Which crystal, of 12 crystals that contain hafnium, reaches a longitudinal speed of sound of 3.66 km/s, within 0.10 km/s? Candidates are calculated singly with PET-OMat-S in UPET 0.3.1.

Each candidate's volume per atom is already known from earlier calculations, as listed below.

```
candidate   structure  volume per atom (Å³)
ZrHf2WO8        P-4m2                11.079
HfCoNiSi2       I-4m2                13.438
HfAg2WO6           C2                16.879
HfVO4          I4_1md                11.525
Hf2CrWN2         P4mm                12.631
LuHfNbAl         Pmm2                21.066
HfCo3            R-3m                12.769
HfAu2S3            Cc                29.294
Ba2HfSe2S2     I4/mmm                29.266
Zr2HfN3          Cmmm                11.970
HfTi3CrN5        I4mm                 9.998
HfNiRu2Si4         Pm                14.545
```

For crystals that contain hafnium, earlier results link a larger volume per atom to a lower longitudinal speed of sound in most cases, which helps pick the next candidate.

The search starts with HfNiRu2Si4, which gives 5.53 km/s. The last result is too high. A larger volume per atom points to LuHfNbAl (21.066 Å³), which gives 3.60 km/s. This crystal meets the target of 3.66 km/s, and the search ends after two runs.